The target is a density of 6.949 g/cm³ for TiNbAlRu (F-43m), within 0.020 g/cm³. I varied the pressure and calculated each setting with MACE-MPA-0 in MACE. Any run would have to use one of 0, 2.5, 5, 7.5 and 10 GPa.

Starting at 10 GPa, I got 7.333 g/cm³.
The current value is too high. The relevant fact here is that pressure raises the density. Following it, the next setting is 7.5 GPa. That run gives 7.246 g/cm³.
A straight line through the last two runs reaches the target at about −1.0 GPa. The nearest available setting is 0 GPa, which gives 6.952 g/cm³.
This one is within the tolerance. The search is finished.